At which biaxial strain in the (111) plane does the minimum direct gap of Si (diamond) come to 3.5 eV, within a tolerance of 0.1 eV? To answer this, a series of PBE0@PBE calculations was run in GPAW. Structural relaxation had been performed earlier with PBE, and the resulting crystal structures were used as they were. Calculations are available only at 0, +1.5, +3 and +4.5 %, so the answer can be given only in terms of these settings.

Starting at +4.5 %, the first run returns 3.0 eV. With the first run at one end of the range producing a value that was too low, only settings lying on one side were left to examine. Of these, +1.5 % came next, and the result was 3.7 eV.

Drawing a straight line through the two most recent runs places the target at roughly +2.4 %, so the next run is made at the nearest available setting, +3 %, and gives 3.5 eV. With this value inside the tolerance, the search is complete, having taken three runs in total.